The share of Ni replaced by Pt required for the lattice parameter c of Fe3CoNi2 (P3m1) to reach 4.940 Å, within a tolerance of 0.005 Å, is located by a series of PBEsol runs in VASP 6.6.1. Runs could be performed at 0, 8.33, 16.67 and 25 % only.

The search is started at 16.67 %, where 4.900 Å is obtained. The result is too low. Since a single run does not indicate which direction to take, a further calculation at 8.33 % is made, yielding 4.875 Å.

The target is estimated at roughly 30.0 % by a straight line through the last two points. The calculation is performed at the nearest available setting, 25 %, giving 4.940 Å. This result is within the tolerance, so the search was concluded.